**Biaxial strain in the (11-20) plane needed for a target density in Mg3Sb2 (P-3m1)**

At which biaxial strain in the (11-20) plane does the density of Mg3Sb2 (P-3m1) reach 4.114 g/cm³, within 0.005 g/cm³? Calculations with PBEsol in VASP 6.6.1 answer this. The data set covers -1, -0.5, 0, +0.5 and +1 % and no other settings.

We start at 0 %. This gives 4.071 g/cm³. The current value is too low. The next setting is -0.5 %, because stretching a crystal usually lowers its density. The result is 4.094 g/cm³.

By a straight line through the last two points, the target lies at about -0.93 %. Nearest setting: -1 %. Result: 4.117 g/cm³. The target is met within the tolerance. The search ends after three runs.